Searching crystals that contain mercury for a chosen volume per atom

Which of 13 crystals that contain mercury has a volume per atom of 25.3 Å³, within 0.4 Å³? To find out, the volume per atom is calculated with PET-OMAD-S in UPET 0.3.1, one candidate at a time. The following table lists the known mean atomic mass of each candidate.

```
candidate    structure  mean atomic mass (u)
HgZnTe2           P3m1                130.29
Hg4SeS3          P-43m                122.19
Mg5Hg3Se4S4        R3m                 72.96
MgZnHg3Te5        Imm2                132.95
Zn2HgTe2Se        P3m1                110.92
Hg5Te2Se2S         R3m                144.82
Zn3HgS4             Pm                 65.62
MgHgSe2         P6_3mc                 95.71
Cd2HgS3           P3m1                 86.93
HgBiAs             R3m                161.50
Mg2CdHgSe4        Pmm2                 84.69
HgTe            P3_121                164.09
LiAl2Hg2        P4/nmm                 92.42
```

Among crystals that contain mercury, a higher mean atomic mass has mostly gone with a larger volume per atom in earlier results, and the search uses this to pick candidates. First up is HgTe, which gives 29.9 Å³. Since the result is too high, the search turns to Hg4SeS3, whose mean atomic mass is lower at 122.19 u. Its result is 26.2 Å³. A linear estimate from the last two results points to a mean atomic mass near 112.00 u. The closest remaining candidate is Zn2HgTe2Se, with 110.92 u, and its result is 28.2 Å³. Against the rule of thumb, Zn2HgTe2Se takes us further from the target. The mean atomic mass is evidently not the only thing that counts, and the search continues. Since the result is too high, the search turns to Mg2CdHgSe4, whose mean atomic mass is lower at 84.69 u. Its result is 27.3 Å³. That is too high, so the next candidate should have a lower mean atomic mass: Zn3HgS4, at 65.62 u. It gives 20.6 Å³. A straight line through the last two results puts the target at a mean atomic mass of about 79.00 u. Of the crystals left, Mg5Hg3Se4S4 comes nearest, at 72.96 u, and gives 25.3 Å³. This crystal meets the target, and the search stops here.